Tuning the minimum direct gap of LiAg3Cl4 (C2/m) by biaxial strain in the (001) plane

We determine the biaxial strain in the (001) plane at which the minimum direct gap of LiAg3Cl4 (C2/m) reaches 2.83 eV, within 0.02 eV, using HSE06@PBE calculations in GPAW. Prior to these calculations, the structures were relaxed with PBE. Calculations are available only at -1.5, 0, +1.5 and +3 %.

The first run, at +1.5 %, gives 2.88 eV.

A single run leaves the direction open, and the value is above the target. We therefore calculate at +3 % as well and obtain 2.80 eV. The target of 2.83 eV lies between the results for +1.5 % and +3 %, which are neighbouring settings, but neither is within the tolerance. The closer one is +3 %, with 2.80 eV. Linear interpolation between the two reaches the target at about +2.4 %.